# Crystals that contain silicon screened for a given Debye temperature

The task was to find which of 13 crystals that contain silicon had a Debye temperature of 398 K, within 10 K. The Debye temperature was calculated with MACE-MPA-0 in MACE 0.3.16 for one candidate at a time.

The table below gives the mean atomic mass of every candidate, which was known beforehand.

| candidate | structure | mean atomic mass (u) |
|---|---|---|
| SiC3 | P-4m2 | 16.03 |
| TiNbV2Si8 | Pmm2 | 38.94 |
| ZrWSiC | R3m | 78.79 |
| HfSiO4 | I4_1/amd | 45.10 |
| Si2SnN4 | P2_1/m | 32.99 |
| Co2NiRuSi8 | Cm | 41.86 |
| Si3Sn2C | Cm | 55.61 |
| Sr2SiGeO6 | Fm-3m | 37.19 |
| Ti2W3Si4 | C2/m | 84.40 |
| Zr3Si4SnS2O14 | Pm | 33.03 |
| Si3GeSnC3 | Pmm2 | 38.95 |
| Mn2Co2SiGe | P-6m2 | 54.74 |
| ZrTiSi3Ge | C2 | 49.33 |

The choice of the next candidate followed earlier results for crystals that contain silicon, in which a higher mean atomic mass was mostly accompanied by a lower Debye temperature.

1. First, TiNbV2Si8 was calculated, giving a Debye temperature of 616 K.
2. That was too high, so a crystal with a higher mean atomic mass came next: Mn2Co2SiGe, whose mean atomic mass was 54.74 u. It gave 443 K.
3. From the last two results, a linear estimate pointed to a mean atomic mass of about 58.85 u. Among the remaining candidates, Si3Sn2C was closest, with 55.61 u, and its result was 290 K.

The search ended without a match. From the results so far and the rule that guided the search, the wanted crystal was expected to have a mean atomic mass between 54.74 u and 55.61 u, but none of the untried candidates fell in that range. The closest result was that of Mn2Co2SiGe, at 443 K.